**Matching a wanted Fermi velocity among crystals of space group R-3m**

Which of 9 crystals of space group R-3m has a Fermi velocity of 4.018 ×10⁵ m/s, within 0.100 ×10⁵ m/s? We calculate the Fermi velocity for one candidate at a time, with PBE in GPAW 26.7.0. The atom positions and cell shapes come from an earlier relaxation with PBEsol. The table below gives the mean atomic mass of each candidate, which is known in advance.

```
candidate  mean atomic mass (u)
TiCuO2                     35.9
TaNbSi2                    82.5
FePd                       81.1
ScNbC2                     40.5
InNi                       86.8
AgPt                      151.5
FeCo                       57.4
PtRh                      149.0
CaSi2                      32.1
```

Earlier results for crystals of space group R-3m show a pattern. Those with a higher mean atomic mass mostly have a higher Fermi velocity. This guides the choice of the next candidate.

First up is InNi, with a Fermi velocity of 5.986 ×10⁵ m/s. That is too high. So the next crystal should have a lower mean atomic mass. We pick CaSi2, with 32.1 u. It gives 4.013 ×10⁵ m/s. This crystal is the one that was sought, and the search stops.